The question is which of 13 crystals of space group P-4m2 that contain carbon has a shear modulus of 48 GPa, within 2 GPa. It is answered by calculating the shear modulus of the candidates one by one, with PET-OMat-S in UPET 0.3.1.

Before the search is started, the known values of formation energy for the candidates are listed, taken from earlier calculations.

```
candidate    formation energy (eV/atom)
NbSiC2                            0.204
Sc2Fe3Ru3C2                      -0.228
Si4GeC3                           0.063
In2Co3Ni3C2                      -0.025
Ge3C                              0.511
TiSi3C4                          -0.152
Si14GeC                           0.073
TaSiC2                            0.150
GeSn4C3                           0.715
GePb4C3                           1.205
Li2Co3Ni3C2                      -0.026
Si3C                              0.225
GeSnPbC                           0.767
```

Earlier results for crystals of space group P-4m2 that contain carbon show that those with a higher formation energy mostly have a lower shear modulus. This is used to guide the choice of the next candidate. A value of 81 GPa is obtained for Li2Co3Ni3C2, the first candidate. The value is too high. The next candidate is therefore GeSn4C3, whose formation energy of 0.715 eV/atom is higher, and 43 GPa is found for it. If a straight line is drawn through the last two results, the target is expected at a formation energy of about 0.617 eV/atom. The closest candidate left is Ge3C (0.511 eV/atom), for which 49 GPa is obtained. The target, 48 GPa, is met within the tolerance, so the search ends with this crystal after three runs.